The volume per atom of 14 crystals that contain aluminium is to be calculated with PBE in VASP 6.6.1, one candidate at a time, until one meets 16.468 Å³ within 0.800 Å³.

The following table collects the mean atomic mass, which is known in advance for all candidates.

| candidate | structure | mean atomic mass (u) |
|---|---|---|
| Al8Cu2PtRu | C2 | 53.26 |
| Sc3Al2InN6 | P3m1 | 32.31 |
| AlGa3In2P6 | Cm | 54.30 |
| AlGa2InAs4 | Cm | 72.62 |
| AlInBi2 | R3m | 139.94 |
| Zn2AlNi3 | P4/mmm | 55.64 |
| Al2AsP | P2_1/m | 39.96 |
| Ti2NbAl8 | Cm | 36.77 |
| Ti3Nb3Al2C4 | P3m1 | 43.69 |
| Al2GaP3O12 | C2 | 22.70 |
| NdMn4Al8 | I4/mmm | 44.60 |
| Al2In3Sb4As | Cm | 96.04 |
| Al2Ga2InAsP4 | Cm | 50.70 |
| ScAl3O6 | P-3m1 | 22.19 |

For crystals that contain aluminium, earlier results indicate that the volume per atom is mostly larger where the mean atomic mass is higher, and the search made use of this.

The first calculation, for AlGa2InAs4, yields 25.072 Å³. To bring the result down, we choose a crystal with a lower mean atomic mass, Al2AsP at 39.96 u, which gives 22.888 Å³. The result is above the target, so Al2GaP3O12, with a lower mean atomic mass of 22.70 u, is calculated next and gives 13.684 Å³. A straight line through the last two results puts the target at a mean atomic mass of about 27.92 u. Of the remaining candidates, Sc3Al2InN6 comes closest (32.31 u), and it gives 13.478 Å³. The result for Sc3Al2InN6 moved away from the target, against the rule of thumb, so the mean atomic mass is not all that counts. The search continues. With the result too low, the search moves to Ti2NbAl8, whose mean atomic mass of 36.77 u is higher, and obtains 16.112 Å³. Since this result lies within the tolerance, the crystal is the one sought, and no further candidates were needed.